### Searching crystals that contain silver for a given elastic constant C11

The aim is a crystal with an elastic constant C11 of 85 GPa, within 4 GPa, chosen from 13 crystals that contain silver. Candidates are calculated one by one with PET-MAD-S 1.6 in UPET 0.3.1.

I start from the volume per atom of the candidates, which is known from earlier calculations:

<table>
<tr><th>candidate</th><th>volume per atom (Å³)</th></tr>
<tr><td>Al2CuAg (P3m1)</td><td>15.107</td></tr>
<tr><td>CdAg2SiSe4 (I-4)</td><td>25.747</td></tr>
<tr><td>KAgI2 (P-3m1)</td><td>35.187</td></tr>
<tr><td>CaAg2IN (P4/mmm)</td><td>20.423</td></tr>
<tr><td>AgBO2 (I-42d)</td><td>9.225</td></tr>
<tr><td>Ca3Ag3As2P (P-62m)</td><td>20.878</td></tr>
<tr><td>InAgAuSn (P3m1)</td><td>22.871</td></tr>
<tr><td>MgAg2 (cubic Laves)</td><td>19.403</td></tr>
<tr><td>AlCuAg (P3m1)</td><td>14.829</td></tr>
<tr><td>TiInAgPd (F-43m)</td><td>17.078</td></tr>
<tr><td>NaAgICl (P4/mmm)</td><td>26.609</td></tr>
<tr><td>CsAgF2 (P4/mmm)</td><td>21.224</td></tr>
<tr><td>AgPdSnSb (P3m1)</td><td>22.190</td></tr>
</table>

Within crystals that contain silver, earlier results point to a trend: the volume per atom and the elastic constant C11 mostly move in opposite directions. I choose the next candidate with this in mind.

I start with InAgAuSn, whose elastic constant C11 comes out at 74 GPa. That is too low, so I turn to a crystal with a smaller volume per atom: AgPdSnSb, at 22.190 Å³. It gives 85 GPa. This is close enough to the target of 85 GPa, so I stop here with this crystal after two runs.